For ZnAl3GaCdO8 (R3m), we vary the biaxial strain in the (0001) plane until the maximum zone-centre phonon frequency without LO shift matches 827.1 cm⁻¹ within 2.0 cm⁻¹. All runs use r2SCAN in the unnamed code. The available settings are limited to -1.5, -0.75, 0, +0.75 and +1.5 %.

Our starting point is 0 %, with a result of 819.5 cm⁻¹. This is too low, and a single run does not show which way to go, so we add a run at -0.75 %. It gives 827.8 cm⁻¹. The result meets the target of 827.1 cm⁻¹ within the tolerance, so the search stops after two runs. By interpolation, the value would equal 827.1 cm⁻¹ at approximately -0.687 %.